At which biaxial strain in the (001) plane does the density of FeAg2SnS4 (Fmm2) reach 4.689 g/cm³, within 0.006 g/cm³? We answer this with SevenNet-0 calculations in SevenNet. Calculations are available only at -2, -1, 0 and +1 %.

The first run, at 0 %, gives 4.654 g/cm³. The value is too low. Since stretching a crystal usually lowers its density, the next setting is −2 %, which gives 4.731 g/cm³.

A linear estimate from the last two runs points to about −0.9 %. We run the nearest setting, −1 %, and obtain 4.691 g/cm³. The result lies within tolerance, so the search stops after three runs.